## A crystal with the wanted mean nearest-neighbour distance among crystals that contain tungsten

Among 12 crystals that contain tungsten, I'm looking for one whose mean nearest-neighbour distance comes to 2.7987 Å, within 0.0200 Å. Method: HSE06 in the unnamed code, one candidate per run. Here is the known mean atomic mass for every candidate:

| candidate | mean atomic mass (u) |
|---|---|
| IrW (Cmmm) | 188 |
| TiAl10W (P312) | 42 |
| BaW2Se6 (C2/m) | 109 |
| CaWO4 (I4_1/a) | 48 |
| TiTa2W (Heusler) | 148 |
| V3W (Fm-3m) | 84 |
| Ta3W (Fm-3m) | 182 |
| Au4W (I4/m) | 194 |
| Ti6Co2NiW3 (Cmmm) | 85 |
| Ti3Ru2W (P4/mmm) | 88 |
| VW (Cmmm) | 117 |
| AlWSe2S2 (Cmmm) | 72 |

Among crystals that contain tungsten, a higher mean atomic mass has mostly gone with a larger mean nearest-neighbour distance in earlier results, so the search uses that as a guide.

Candidate 1 is VW, with a mean nearest-neighbour distance of 2.6006 Å.

That's too low, so next is a crystal with a higher mean atomic mass: TiTa2W, at 148 u. It gives 2.8080 Å.

This result fits, so this crystal is the answer and the search ends.